To find the strain along [001] under uniaxial stress that brings the volume per atom of GaInP2 (P-4m2) to 24.14 Å³ within 0.01 Å³, runs with GFN1-xTB in tblite are made at several settings. Runs could be performed at -1, -0.5, 0, +0.5 and +1 % and at no other settings.

The search begins at 0 %, which gives 24.06 Å³. The value so far was too low. Since stretching a crystal usually gives it more volume, the next run moved to +0.5 %, which gave 24.09 Å³.

By a linear estimate from the last two runs, the target lies at about +1.33 %. At +1 %, the nearest setting available, the value is 24.13 Å³. The result falls within the tolerance, which concluded the search.